You wanted to know what pressure brings the elastic constant C12 of Ge (P6_3/mmc) to 62.7 GPa, give or take 1.0 GPa. I ran PET-OMAD-S calculations in UPET to find out. Bear in mind that the only settings available for runs are 0, 1.5, 3 and 6 GPa.

To begin with I did a run at 0 GPa and got 34.0 GPa. The first run used a setting at one end of the range, and its result was too low. That leaves only the settings on one side, so I tried 3 GPa next, which gave 51.7 GPa.

A linear estimate from the last two points puts the target at roughly 4.9 GPa, so the next run was at 6 GPa, the closest available setting, giving 62.2 GPa. That falls within the tolerance, so no further runs were needed.